We sought the biaxial strain in the (001) plane at which the mean nearest-neighbour distance of Cs2GeSnBr3Cl3 (Pmmm) reaches 2.9171 Å to within 0.0040 Å, using PET-OMAD-S+D3(BJ) calculations in UPET. Runs are available at -3, -1.5, 0, +1.5 and +3 % and at no other settings.

An initial calculation at 0 % returned 2.8849 Å. It is known that stretching a crystal usually moves its atoms apart. With the current value too low, the search moved to +3 %, where the result was 2.9189 Å. With this value inside the tolerance, the search was concluded.